Mean nearest-neighbour distance of VPt (Pmma) as a function of strain along [010] under uniaxial stress

Task: find the strain along [010] under uniaxial stress at which VPt (Pmma) has a mean nearest-neighbour distance of 2.6518 Å, within 0.0005 Å. The runs use PBEsol in the unnamed code. The choice of setting is limited to -1.6, -0.8, 0, +0.8 and +1.6 %.

The calculation at 0 % comes first. It gives 2.6503 Å.

The result is too low. Recall that stretching a crystal usually moves its atoms apart. We therefore try +1.6 % and get 2.6530 Å.

Draw a straight line through the last two results. It meets the target near +0.89 %. So the next run is at +0.8 %, which gives 2.6517 Å.

This is within the tolerance of the target value. We stop here after three runs.

The table below lists all runs in the order in which they were made.

| strain (%) | mean nearest-neighbour distance (Å) |
|---|---|
| 0 | 2.6503 |
| 1.6 | 2.6530 |
| 0.8 | 2.6517 |